For Sn2SeS3 (Cm), the pressure was sought at which the band gap equals 0.972 eV, within 0.008 eV. The answer was obtained from r2SCAN+D3(BJ) calculations in VASP 6.6.1. Runs can only be carried out at the following settings: 0, 1.5, 3 and 6 GPa.

The first run, at 3 GPa, gave 0.946 eV. Too low a value was obtained, and one run does not show which way to go. A second run at 1.5 GPa gave 0.976 eV. The target of 0.972 eV is met within the tolerance, so no further runs were needed. An interpolation between the runs places exactly 0.972 eV at about 1.70 GPa.